Using PBE in VASP 6.6.1, we calculate the in-plane stress of Ti3GeO8 (Cmmm) at several settings of the biaxial strain in the (010) plane, looking for the one that gives 10.014 GPa within 1.000 GPa. Runs are available at -2.4, -1.2, +1.2 and +2.4 % and at no other settings.

We start at -1.2 % and get -7.221 GPa. The value so far is too low. We know that more stretching needs more tensile stress, so the next setting to try is +2.4 %. It gives 11.978 GPa. One result at -1.2 % is on one side of the target and one at +2.4 % on the other, so we try +1.2 % in between and get 6.370 GPa. None of the available settings gives a result within the tolerance. The target of 10.014 GPa falls between the results for +1.2 % and +2.4 %, which are neighbours. The closest is +2.4 %, with 11.978 GPa. Linear interpolation between the two results suggests the target would be met at about +2.0 %.

For reference, here are all the runs from this section, in the order they were carried out.

| strain (%) | in-plane stress (GPa) |
|---|---|
| -1.2 | -7.221 |
| 2.4 | 11.978 |
| 1.2 | 6.370 |